Suppose a maximum zone-centre phonon frequency without LO shift of 309 cm⁻¹ is required, within 20 cm⁻¹. Which of 13 crystals of four elements provides it? We calculate candidates one at a time, using UPET with PET-OMAD-S.

The mean atomic mass of each candidate is already known and listed below.

```
candidate   structure  mean atomic mass (u)
Y2Sc2GaN5      I4/mmm                  40.7
Al4SbAs2P       P-42m                  51.3
WMoSi2Ge2        Cmmm                  80.2
YSc2In2N5         R3m                  47.8
TiTaCuRu        F-43m                  98.4
SrZnCuGe2       I-4m2                  72.4
Y2Sc3GaN6          R3                  38.9
Sr2CuWSe6       Fm-3m                  89.6
Lu2Pt2BiSb        R3m                 178.5
GaIn4BP6           Cm                  60.5
TiWCN             R3m                  64.4
In4B2Sb3P3       P3m1                  78.3
Ti2VWSi4         Pmmm                  55.4
```

Among crystals of four elements, earlier results show that the maximum zone-centre phonon frequency without LO shift is mostly lower where the mean atomic mass is higher. This rule guides the search.

Starting with Y2Sc3GaN6, the calculation gives a maximum zone-centre phonon frequency without LO shift of 643 cm⁻¹.

To bring the value down, Sr2CuWSe6 is calculated (mean atomic mass 89.6 u, higher): 268 cm⁻¹.

Next, a linear estimate gives a mean atomic mass of about 84.1 u, and WMoSi2Ge2, with 80.2 u, is the closest candidate left. It gives 375 cm⁻¹.

After three runs, the search stops. Given the results and the guiding rule, the wanted crystal should have a mean atomic mass between 80.2 u and 89.6 u, yet no candidate still untried lies in that range. Of all the crystals computed, Sr2CuWSe6 came closest, with 268 cm⁻¹.